The task: among 11 crystals of space group R-3m that contain antimony, find one with an elastic constant C33 of 31.56 GPa, within 2.00 GPa. Each candidate is calculated in turn with PET-MAD-S 1.6 in UPET. Below is the mean nearest-neighbour distance of each candidate, taken from earlier calculations.

| candidate | mean nearest-neighbour distance (Å) |
|---|---|
| Ca4GaSb | 3.115 |
| LiSbS2 | 2.715 |
| Mg4AlSb | 2.801 |
| V3BiSb | 2.685 |
| Mg4GaSb | 2.747 |
| CaGa2Sb2 | 2.707 |
| LiSbTe2 | 3.029 |
| Ga2SbBr | 2.881 |
| LiSbSe2 | 2.832 |
| GaInSb2 | 2.915 |
| K4CdSb2 | 3.187 |

Among crystals of space group R-3m that contain antimony, a larger mean nearest-neighbour distance mostly goes with a lower elastic constant C33. Earlier results show this. We use it to pick the next candidate.

First up: V3BiSb, with an elastic constant C33 of 176.53 GPa. That is too high. So a crystal with a larger mean nearest-neighbour distance comes next: K4CdSb2, whose mean nearest-neighbour distance is 3.187 Å. It gives 31.61 GPa. This is within the tolerance. It is the crystal we were looking for.